At which strain along a shortest lattice vector under uniaxial stress does the mean nearest-neighbour distance of HfS2 (single layer) reach 2.538 Å, within 0.001 Å? This question is answered by calculations with PET-MAD-S 1.6 in UPET 0.3.1. Calculations can be carried out only at the following settings: 0, +1, +2 and +4 %.

The first run, at 0 %, gives 2.547 Å.

An initial value above the target, obtained at the limit of the range, left settings on only one side to try. Next was +2 %: 2.543 Å.

From the last two runs, a linear estimate gives about +4.5 %. The next run is made at +4 %, the setting closest to it, with the result 2.537 Å.

With this value the target of 2.538 Å is met within the tolerance, and the search is finished.